Goal: one of 15 crystals of space group C2/m with a transverse speed of sound of 3.275 km/s, within 0.200 km/s. Candidates are calculated singly with PBEsol in the unnamed code.

Below, each candidate is listed with its mean atomic mass, which I already have.

```
candidate,mean atomic mass (u)
MgVS2,35
Rb5KF6,48
MgVO2,27
Cs2NaCuO2,64
Si3GeO8,24
SiGe,50
Sc5AlN6,28
SrTaNO2,63
Al2CuRh,55
ScIn2Cu3O6,47
MgVSe2,58
Ba5SeS4,89
Sc2Se3,65
Ta2I,163
GaInS3,56
```

Earlier results for crystals of space group C2/m show that those with a higher mean atomic mass mostly have a smaller value of transverse speed of sound. I use this to choose the next candidate. First I calculate Si3GeO8 and get 6.240 km/s. Above the target. A crystal with a higher mean atomic mass comes next, Ba5SeS4 with 89 u, giving 2.347 km/s. The straight line through the last two results crosses the target at a mean atomic mass near 74 u. The nearest candidate still open is Sc2Se3, with 65 u, and its result is 2.434 km/s. Too low, so I move to a lower mean atomic mass and pick ScIn2Cu3O6 (47 u). The result is 2.544 km/s. The result is below the target. Next is Sc5AlN6, with a lower mean atomic mass of 28 u, which gives 6.082 km/s. That is too high, so I take a crystal with a higher mean atomic mass next: MgVS2, whose mean atomic mass is 35 u. It gives 3.869 km/s. No untried candidate has a mean atomic mass in the window from 35 u to 47 u, which is where the results and the search rule point. I therefore end the search after six runs. The nearest value came from MgVS2: 3.869 km/s.